Among 9 crystals that contain niobium, a crystal with a maximum zone-centre phonon frequency without LO shift of 825.35 cm⁻¹ ± 20.00 cm⁻¹ is sought. Candidates are calculated one after another using UPET 0.3.1 at the PET-OMat-S level.

The following values of volume per atom were taken from earlier calculations on the candidates.

\begin{tabular}{lrr}
\hline
candidate & structure & volume per atom (Å³) \\
\hline
HfNb2O6 & P4\_2/mnm & 12.483 \\
NbMnSb2 & P-3m1 & 20.957 \\
TiNbWN3 & Imm2 & 10.303 \\
Hf2Ti3Nb3Si8 & Pmm2 & 16.150 \\
Ti2TaNbB8 & Pmmm & 8.920 \\
TiTaNbCo9 & Amm2 & 11.845 \\
NbRu2Mo & P4mm & 15.769 \\
ZrTi2NbSi4 & Cmmm & 15.988 \\
NbW3Si7Ge & Cm & 14.165 \\
\hline
\end{tabular}

Among crystals that contain niobium, a larger volume per atom has mostly been found together with a lower maximum zone-centre phonon frequency without LO shift in earlier results, and the search is guided accordingly. Starting with NbRu2Mo, a value of 216.55 cm⁻¹ was obtained. Being below the target, the result points to a smaller volume per atom. For Ti2TaNbB8 (volume per atom 8.920 Å³), the calculation gave 834.91 cm⁻¹. This is within the tolerance of the target, so this crystal is the one sought, and the search was ended after two runs.